For Si2GeCO8 (P3), the aim is a density of 3.17 g/cm³, within 0.02 g/cm³, and the pressure needed for it is sought through calculations with PET-OMAD-S in UPET 0.3.1. Runs could be performed at 0, 5, 10 and 15 GPa and at no other settings.

The first run, at 0 GPa, gives 2.71 g/cm³. Here the value was too low, and pressure raises the density. The next setting chosen on that basis was 10 GPa, giving 3.05 g/cm³. Drawing a straight line through the last two results puts the target near 13.5 GPa, so the next run is at 15 GPa, the closest setting available. It gives 3.17 g/cm³. Since this is within the tolerance of the target value, the search was complete after three runs.